Which of 11 crystals of three elements has an effective electron mass of 0.449 mₑ, within 0.030 mₑ? We calculate the effective electron mass one candidate at a time with AM05 in VASP.

For each candidate, the band gap from earlier calculations is as follows.

```
candidate                  band gap (eV)
GaInP2 (P-4m2)                      0.97
ZnCd2Te3 (Cmc2_1)                   0.87
SrZrO3 (cubic perovskite)           3.29
BiSI (Pnma)                         1.82
Zr3HfO8 (P-4m2)                     4.09
Sr3Ti2O7 (I4/mmm)                   1.85
ZrSn3S8 (R-3m)                      0.64
Rb2PbO3 (Cmcm)                      1.34
HfTiO4 (Pmc2_1)                     2.66
Mg3CdO4 (Pm-3m)                     1.13
HfSiO4 (Cmmm)                       1.83
```

The choice is guided by earlier results for crystals of three elements: where the band gap is larger, the effective electron mass is mostly larger as well.

Starting from Zr3HfO8, the calculated effective electron mass is 0.818 mₑ.

Above target, so we choose a smaller band gap. SrZrO3 (3.29 eV) gives 0.489 mₑ.

The value lies above the target. Next is HfTiO4, whose band gap of 2.66 eV is smaller, and it gives 1.413 mₑ.

Contrary to the rule of thumb, HfTiO4 moved further from the target. Band gap alone does not decide the outcome, and we carry on. With the result too high, we turn to ZrSn3S8, which has a smaller band gap (0.64 eV). Result: 0.456 mₑ.

The search is therefore over: this crystal meets 0.449 mₑ.